## The density of crystals that contain silicon and the search for a specified value

This search examines 11 crystals that contain silicon for a density of 4.64 g/cm³, with a tolerance of 0.20 g/cm³. Each candidate is calculated individually with PBEsol, using VASP.

For all candidates, the mean atomic mass is available in advance, as shown below.

```
candidate          mean atomic mass (u)
SnSiO4 (I-4)                       35.1
NbWMoSi6 (Fmm2)                    60.1
Si5Pb3 (P3m1)                      95.3
Si9Ge5 (Imm2)                      44.0
GaSiCN (P3m1)                      31.0
HfSi2O6 (C222)                     36.7
WSi2GeO8 (P3m1)                    36.7
Ni3PtSi4 (P4/mmm)                  60.4
ZrNbSi2O8 (I-4m2)                  30.7
SiGeSn2O8 (C2)                     38.8
Zr2TiTaSi8 (Amm2)                  53.0
```

The choice of candidates is guided by earlier results for crystals that contain silicon, in which a higher mean atomic mass mostly accompanies a higher density. The first candidate is Si5Pb3, with a calculated density of 6.10 g/cm³. This is too high, so a crystal with a lower mean atomic mass is taken next. The choice is Ni3PtSi4, with a mean atomic mass of 60.4 u, and it gives 8.50 g/cm³. Contrary to expectation, the result for Ni3PtSi4 moves away from the target. Since the mean atomic mass does not account for everything, the search is continued. Since the result is too high, the search moves to a lower mean atomic mass. The candidate ZrNbSi2O8, whose mean atomic mass is 30.7 u, gives 4.75 g/cm³. It is thus the crystal that was sought, and the search ends here.